The volume per atom of Sc2In2P3F3 (C2) depends on the strain along [010] under uniaxial stress. Target: 20.405 Å³, tolerance 0.005 Å³. Each run is a PET-MAD-S 1.6 calculation in UPET 0.3.1. Runs are possible at -3, -1.5, 0, +1.5 and +3 % only.

The first run is at +1.5 %. It gives 20.453 Å³. The last result was too high. The next step follows because stretching a crystal usually gives it more volume. It is 0 %, which gives 20.430 Å³. By a straight line through the last two results, the target lies at about -1.6 %. Closest setting: -1.5 %. It gives 20.402 Å³. The result is close enough to 20.405 Å³. The search ends here, after three runs.